We sought, among 12 crystals that contain zinc, a crystal with an elastic constant C33 of 321 GPa to within 5 GPa. Candidates were calculated one after another with SevenNet-0 using SevenNet 0.13.0.

As a starting point, the table below lists the formation energy of each candidate as obtained in earlier calculations.

```
candidate	structure	formation energy (eV/atom)
Zn4TeSe2S	P3m1	-0.6478
Zn5HgO6	P3m1	-1.2322
ZnHg2S3	P3m1	-0.3237
MgZn5O6	R3	-1.6722
MgZn2SnO4	P-42m	-1.5540
MgZnCd2O4	R3m	-1.5024
Mg3ZnSi2O8	R-3m	-2.5799
Li2Zn2PN	R3m	-0.3165
ZnPb2Te3	P-3m1	-0.3493
MgZnCd2O4	P3m1	-1.5055
BaZnNF	P4/nmm	-1.5002
MgZn5Cd2S8	P3m1	-0.8206
```

The choice of candidates was guided by earlier results for crystals that contain zinc, in which a higher formation energy mostly goes with a lower elastic constant C33.

The first candidate, ZnHg2S3, gives an elastic constant C33 of 92 GPa.

With the value below the target, the search moved to Mg3ZnSi2O8, a crystal with a lower formation energy (−2.5799 eV/atom), which gives 324 GPa.

This crystal thus satisfies the target of 321 GPa within the tolerance and is the one sought.